### Minimum direct gap as a selection criterion for crystals that contain indium

A minimum direct gap of 1.50 eV, within 0.08 eV, is the target of this search among 10 crystals that contain indium. For each candidate, the minimum direct gap is obtained from a separate r2SCAN calculation in VASP. Relaxed structures from PBEsol served as input for the calculations reported here. The mean atomic mass of each candidate is already known and is listed in the following table.

```
candidate   structure  mean atomic mass (u)
AlInO3            R3m                  38.0
Y2InN3         I4/mmm                  55.8
Al2InP3            Cm                  43.6
Y3Sc3InN7         R3m                  43.9
Rb2KInF6        Fm-3m                  43.9
ScAlInN3         P2_1                  38.1
CrIn6O12          R-3                  49.1
Al5InP6          P3m1                  36.3
Al2Ga5InN8      I-4m2                  39.3
Al2In3P5          R3m                  55.3
```

Candidates are selected using a trend found in earlier results for crystals that contain indium: those with a higher mean atomic mass mostly have a smaller minimum direct gap.

The calculation of Rb2KInF6 is carried out first and gives 6.39 eV. A higher mean atomic mass is sought in the next candidate because the last result lies above the target. This leads to Y2InN3, with 55.8 u, which gives 1.22 eV. From the last two results, a linear estimate points to a mean atomic mass of roughly 55.2 u. Among those left, Al2In3P5 is closest with 55.3 u. It returns 1.75 eV. The search was concluded without a match after three runs. Based on the results obtained and the rule used to guide the search, the sought crystal is expected to have a mean atomic mass between 55.3 u and 55.8 u, but none of the untried candidates falls within this range. The closest result was obtained for Al2In3P5, with 1.75 eV.